# Control of the minimum direct gap of Ba2ZrPbO6 (I4/m) through the biaxial strain in the (001) plane

To find the biaxial strain in the (001) plane that gives Ba2ZrPbO6 (I4/m) a minimum direct gap of 2.099 eV within 0.010 eV, I ran a series of PBEsol calculations with SIESTA. I could run the calculations only at the following settings: -0.8, 0, +0.8 and +1.6 %.

My first calculation was made at +0.8 % and gave 1.968 eV. As the result was below the target and its direction of change was not yet known, I tried +1.6 % next and obtained 1.898 eV. According to a linear estimate, the target lies at about -0.70 %. The run at -0.8 %, as close to this as the settings allow, gave 2.097 eV. This is within the tolerance, so the search ended there after three runs.